# Finding the strain along [010] under uniaxial stress at which WMoSe2S2 (Cm) reaches a set density

Goal: the strain along [010] under uniaxial stress at which the density of WMoSe2S2 (Cm) reaches 7.206 g/cm³, within 0.006 g/cm³. Calculations use PET-MAD-S 1.6+D3(BJ) in UPET. The available settings are -0.8, 0, +0.8 and +1.6 %. No others can be run.

Run 1, at +1.6 %: 7.135 g/cm³. Stretching a crystal usually lowers its density. The value so far is too low. So 0 % is tried next. It gives 7.207 g/cm³.

This lies within the tolerance. The search ends. An interpolated estimate for exactly 7.206 g/cm³: about +0.022 %.